One at a time, candidates from 11 films that contain selenium are calculated with HSE06@PBE in GPAW until one shows an ionisation energy of 6.32 eV, within 0.09 eV. Before these calculations, the structures were relaxed with PBE. Previous calculations provide the band gap for all candidates.

| candidate | crystal structure | film | band gap (eV) |
|---|---|---|---|
| Si4SeO7(110) | – | 12 Å, Se at the surface | 3.8 |
| Zn2SeS(10-10) | P6_3mc | 10.3 Å | 2.6 |
| SrSnSe2(11-20) | R-3m | 4.4 Å | 2.7 |
| ZnCdSeS(11-20) | R3m | 8.2 Å | 2.6 |
| MgCd2Se3(10-10) | P6_3mc | 3.8 Å | 2.8 |
| Zn3Be3Se2S4(010) | Cm | 11.2 Å | 3.9 |
| Zn4CdSe4S(100) | Imm2 | 4.1 Å | 3.3 |
| ZrGeSeO3(001) | – | 11 Å, Se at the surface | 1.2 |
| BaPbSeS(11-20) | R3m | 6.8 Å | 1.8 |
| SnPb2SeS2(11-20) | P3m1 | 6.4 Å | 0.9 |
| SrAgSeF(100) | P4/nmm | 8.4 Å | 1.7 |

Earlier results for films that contain selenium show that those with a larger band gap mostly have a higher ionisation energy. This relation guides the choice among the candidates.

The first candidate is Zn4CdSe4S(100), whose ionisation energy comes out as 6.59 eV. Since the value is too high, MgCd2Se3(10-10) is chosen next for its smaller band gap of 2.8 eV. It yields 6.32 eV. This crystal is therefore the one sought, and the search ends.